**Ga6AsP5 (P3m1): setting the volume per atom by adjusting the biaxial strain in the (0001) plane**

The question was at which biaxial strain in the (0001) plane the volume per atom of Ga6AsP5 (P3m1) reaches 22.9 Å³, to within 0.1 Å³. I've tried to answer it with revPBE calculations in SIESTA. The calculations can only be run at -1, 0, +1 and +2 %.

The first run, at 0 %, gave 22.1 Å³.

Because stretching a crystal usually gives it more volume, a value that is too low tells you which side of the range to search. I therefore went to +1 % and got 22.5 Å³.

A linear estimate from the last two points puts the target at roughly +2.0 %, so the next run was at +2 %, the closest available setting, giving 22.9 Å³.

So +2 % does the job, giving 22.9 Å³ against the target of 22.9 Å³, and it took three runs.